Search over biaxial strain in the (10-10) plane for a chosen strain normal to the plane of W5Ge3 (P6_3/mcm)

Using SevenNet-0 in SevenNet, I searched for the biaxial strain in the (10-10) plane at which W5Ge3 (P6_3/mcm) has a strain normal to the plane of −0.7 %, to within 0.1 %. The available runs cover -1, -0.5, +0.5 and +1 % and nothing in between.

My first calculation is at −1 %. It gives 1.7 %. With the value too high, I used what is known from physics: a crystal that is stretched in a plane usually gets thinner across it. That pointed me to +0.5 %, and the run gave −0.7 %. This lies close enough to the target of −0.7 %, and I stopped after two runs.